### Finding the share of S replaced by Te that gives Li2S (antifluorite) a chosen density

In this part I wanted to find out at which share of S replaced by Te the density of Li2S (antifluorite) reaches 2.6 g/cm³, within 0.2 g/cm³. To answer this I ran calculations with PET-OMAD-S in UPET. I could only run the calculations at 0, 25, 75 and 100 %.

At 75 %, where I began, the value came out as 3.2 g/cm³. With the value too high and only one point so far, I needed a second run to see the trend. At 25 % I got 2.3 g/cm³. My search ended without a suitable setting. The target of 2.6 g/cm³ falls between the results of 25 % and 75 %, and since these are neighbours, there is nothing in between to try. The closest result is 2.3 g/cm³, for 25 %. Interpolating linearly, I would expect the target at about 42 %.